### Searching crystals that contain phosphorus for a wanted volume per atom

This search goes through 12 crystals that contain phosphorus to find a volume per atom of 21.4 Å³, within 0.4 Å³. We calculate the volume per atom with HSE06 in the unnamed plane-wave code for one crystal at a time.

The table below lists the mean atomic mass of each candidate, which is already known:

```json
[
  {"candidate": "In4AsP3", "structure": "P3m1", "mean atomic mass (u)": 78.4},
  {"candidate": "Al3CuP2S2", "structure": "P-4m2", "mean atomic mass (u)": 33.8},
  {"candidate": "Nb2V2Si4As3P", "structure": "I4mm", "mean atomic mass (u)": 54.6},
  {"candidate": "InP", "structure": "wurtzite", "mean atomic mass (u)": 72.9},
  {"candidate": "Ga3InP4", "structure": "Pm-3m", "mean atomic mass (u)": 56.0},
  {"candidate": "AlIn3P3N", "structure": "P3m1", "mean atomic mass (u)": 59.8},
  {"candidate": "MgZn2P2", "structure": "P-3m1", "mean atomic mass (u)": 43.4},
  {"candidate": "Si3P4", "structure": "P6_3/m", "mean atomic mass (u)": 29.7},
  {"candidate": "Ga6SbAs4P", "structure": "P3m1", "mean atomic mass (u)": 72.6},
  {"candidate": "Ti3PO2", "structure": "P-3m1", "mean atomic mass (u)": 34.4},
  {"candidate": "ZnSnAsP", "structure": "R3m", "mean atomic mass (u)": 72.5},
  {"candidate": "CuGePS", "structure": "R3m", "mean atomic mass (u)": 49.8}
]
```

Earlier results for crystals that contain phosphorus show that those with a higher mean atomic mass mostly have a larger volume per atom, and this guides the choice of the next candidate.

The search starts with CuGePS, whose volume per atom comes out as 18.9 Å³.

A higher mean atomic mass should raise the value, so we try AlIn3P3N (59.8 u) and find 21.6 Å³.

This crystal is therefore the one the search looks for.